For Al2GaInSbAs3 (P2_1) I look for the pressure that brings the band gap to 1.69 eV, give or take 0.01 eV, using GLLB-SC in GPAW. The geometries come from an earlier relaxation with PBEsol. My calculations are restricted to 0, 1.5, 3, 4.5 and 6 GPa, so the answer has to come from those runs.

I start at 0 GPa, which gives 1.42 eV. My first run was at one end of the range of settings, and its value came out too low. That leaves only settings on one side, so I ran 3 GPa next. It gives 1.62 eV. Taking the last two points as a straight line puts the target at roughly 4.0 GPa, so I go to 4.5 GPa, the nearest setting. It gives 1.67 eV. Right direction, too small a step. Next run at 6 GPa: 1.69 eV. The result matches the target of 1.69 eV closely enough, so I end the search.